Searching among crystals that contain hydrogen for a target elastic constant C11

We screen 8 crystals that contain hydrogen for an elastic constant C11 of 217.13 GPa, allowing 5.00 GPa, with sequential PET-OMAD-S calculations in UPET. For each candidate, the volume per atom is known from earlier calculations, as the following table shows.

| candidate | structure | volume per atom (Å³) |
|---|---|---|
| Ca2ZnH6 | I4/mmm | 9.6 |
| RbKH2 | R-3m | 24.2 |
| HfH2 | I4/mmm | 8.5 |
| Ca2CdH6 | I4/mmm | 10.8 |
| Ca2HgH6 | I4/mmm | 10.8 |
| MgTlH3 | cubic perovskite | 12.6 |
| ZrH2 | I4/mmm | 8.9 |
| BaGaSiH | P3m1 | 20.0 |

The choice of candidates follows a trend seen in earlier results for crystals that contain hydrogen. In these, a larger volume per atom usually comes with a lower elastic constant C11.

Our first calculation, for RbKH2, gives 24.49 GPa. Since the result is too low, the next candidate has a smaller volume per atom. HfH2 (8.5 Å³) gives 216.15 GPa. The value matches the target of 217.13 GPa within the tolerance, so this crystal ends the search after two runs.